# Matching a wanted density of states near the Fermi level within crystals that contain cobalt

Which of 14 crystals that contain cobalt has a density of states near the Fermi level of 0.887 states/eV per atom, within 0.030 states/eV per atom? We calculate the density of states near the Fermi level one candidate at a time with r2SCAN+rVV10 in the unnamed code. All crystals entered the calculations in structures previously relaxed with PBEsol. The table below lists the mean atomic mass of each candidate, which is already known:

```json
[
  {"candidate": "GdCo5", "structure": "P6/mmm", "mean atomic mass (u)": 75.32},
  {"candidate": "Co2Ni2PdPt", "structure": "P3m1", "mean atomic mass (u)": 89.46},
  {"candidate": "AlCoCu2", "structure": "R-3m", "mean atomic mass (u)": 53.25},
  {"candidate": "Li4In2CoAu", "structure": "R3m", "mean atomic mass (u)": 64.16},
  {"candidate": "La2Co3", "structure": "Cmce", "mean atomic mass (u)": 90.92},
  {"candidate": "CoNiSiGe", "structure": "P2_1", "mean atomic mass (u)": 54.59},
  {"candidate": "Al3CoNi2", "structure": "P-3m1", "mean atomic mass (u)": 42.88},
  {"candidate": "CoNiRuGe6", "structure": "Imm2", "mean atomic mass (u)": 72.72},
  {"candidate": "Co4Si3Ge", "structure": "Pm", "mean atomic mass (u)": 49.08},
  {"candidate": "Co2Ni2Cu", "structure": "R-3m", "mean atomic mass (u)": 59.76},
  {"candidate": "CoNiRu", "structure": "P2_1/m", "mean atomic mass (u)": 72.90},
  {"candidate": "CoNiSi2", "structure": "P2_1", "mean atomic mass (u)": 43.45},
  {"candidate": "CoRu", "structure": "Cmcm", "mean atomic mass (u)": 80.00},
  {"candidate": "BaCo2As2", "structure": "I4/mmm", "mean atomic mass (u)": 81.01}
]
```

The choice is guided by earlier results for crystals that contain cobalt: where the mean atomic mass is higher, the density of states near the Fermi level is mostly higher as well. The first candidate is CoNiRuGe6, and its density of states near the Fermi level comes out as 0.398 states/eV per atom. To raise the value, the next candidate has a higher mean atomic mass. This is La2Co3 at 90.92 u, giving 0.880 states/eV per atom. The result is close enough to 0.887 states/eV per atom, and this crystal completes the search.